At which strain along [1-100] under uniaxial stress does the volume per atom of Ga4InAs5 (R3m) come to 24.853 Å³, within 0.020 Å³? I answered this with calculations using PBE in VASP 6.6.1. Only -1.6, -0.8, 0, +0.8 and +1.6 % can be used as settings.

A first run at 0 % results in 24.913 Å³.

At this point the result was too high. It is known that stretching a crystal usually gives it more volume, so the next run used -0.8 % and gave 24.807 Å³.

The neighbouring settings -0.8 % and 0 % give results on either side of the target of 24.853 Å³, and no setting between them is available. Neither result lies within the tolerance. The closest is -0.8 %, with 24.807 Å³, and a straight line through both results meets the target near -0.45 %.